### Searching crystals of three elements for a target mean nearest-neighbour distance

Which of 15 crystals of three elements has a mean nearest-neighbour distance of 2.8332 Å, within 0.0400 Å? Candidates are calculated one at a time with MACE-MPA-0 using MACE 0.3.16. The mean atomic mass is already known for each candidate. It is listed below.

| candidate | mean atomic mass (u) |
|---|---|
| FeNi2Pd (P4/mmm) | 69.91 |
| Mn2AlCo (F-43m) | 48.95 |
| TiSi3O8 (P-4) | 21.68 |
| Si5Ge2Sn (Pm) | 50.55 |
| Ta3SnTe6 (P6_3/mcm) | 142.72 |
| Re2SbS2 (P2_1/m) | 111.66 |
| Nb4AlC3 (P6_3/mmc) | 54.33 |
| HgSiSb2 (R3m) | 118.05 |
| Lu2MgIn (Heusler) | 122.27 |
| Mn3CrTe4 (C2/m) | 90.90 |
| Si3Ge3Sn2 (Cm) | 67.45 |
| CaRuO3 (Imma) | 37.83 |
| SiGeO4 (C2/m) | 27.45 |
| Ti2NiRh (P4/mmm) | 64.33 |
| Mn2FeSb (F-43m) | 71.87 |

Among crystals of three elements, a higher mean atomic mass usually goes with a larger mean nearest-neighbour distance. The search uses this to pick the next candidate.

First, SiGeO4 is calculated. It gives 1.8168 Å. The result is below the target. The next candidate should have a higher mean atomic mass. That is Lu2MgIn, at 122.27 u, which gives 3.2045 Å. A straight line through the last two results puts the target at a mean atomic mass of about 96.90 u. Of the crystals left, Mn3CrTe4 comes nearest, with 90.90 u. It gives 2.8474 Å. The search is complete after three runs. This crystal meets the target.